# Finding a crystal with a target shear modulus among crystals that contain zirconium

The task: find, among 11 crystals that contain zirconium, a crystal whose shear modulus comes within 2.0 GPa of 55.4 GPa. UPET computes one candidate after the other with PET-OMat-S+D3(BJ).

Each candidate's mean nearest-neighbour distance comes from earlier calculations and appears in the table below.

\begin{tabular}{lrr}
\hline
candidate & structure & mean nearest-neighbour distance (Å) \\
\hline
ZrHf2S6 & C2/m & 2.54 \\
ZrHf2TiS8 & P2/m & 2.49 \\
Zr3Si6Ge3N16 & P1 & 1.77 \\
Zr3Si3N8 & Imm2 & 1.81 \\
ZrTiCo2Sb2 & P-4m2 & 2.56 \\
Zr2HfSe2S4 & Cm & 2.57 \\
ZrSeS & P-3m1 & 2.62 \\
ZrHf2Se6 & P-31m & 2.67 \\
ZrHfNi2Sn2 & R3m & 2.61 \\
Li2ZrSO6 & R3 & 1.77 \\
ZrHf3Se3S5 & Cm & 2.57 \\
\hline
\end{tabular}

For crystals that contain zirconium, earlier results link the two properties in opposite directions: where the mean nearest-neighbour distance is larger, the shear modulus is mostly lower. That pattern steers the search.

1. The search starts with Zr3Si6Ge3N16. Its shear modulus is 71.4 GPa.
2. That is too high, so we pick a crystal with a larger mean nearest-neighbour distance: Zr3Si3N8, with 1.81 Å. It gives 58.4 GPa.
3. Too high. We turn to ZrHf2TiS8, whose mean nearest-neighbour distance is larger at 2.49 Å, and obtain 29.5 GPa.

The search rule and the data collected over three runs agree on where to look: a mean nearest-neighbour distance between 1.81 Å and 2.49 Å. The list of untried candidates, however, holds nothing in that interval, and the search ends there. Of all the crystals tested, Zr3Si3N8 comes closest, with 58.4 GPa.